LuAlNiRe (F-43m): the biaxial strain in the (001) plane that gives a chosen mean nearest-neighbour distance

This section asks which biaxial strain in the (001) plane gives LuAlNiRe (F-43m) a mean nearest-neighbour distance of 2.7129 Å, within 0.0020 Å, and answers it with PBEsol calculations in CP2K. Calculations can be done at 0, +1.2, +2.4 and +3.6 % and at no other setting.

The search begins at +1.2 %, with a result of 2.7230 Å. It is known that stretching a crystal usually moves its atoms apart. With the current value too high, the search continues at 0 %, which yields 2.7142 Å. This is within the tolerance, and the search ends.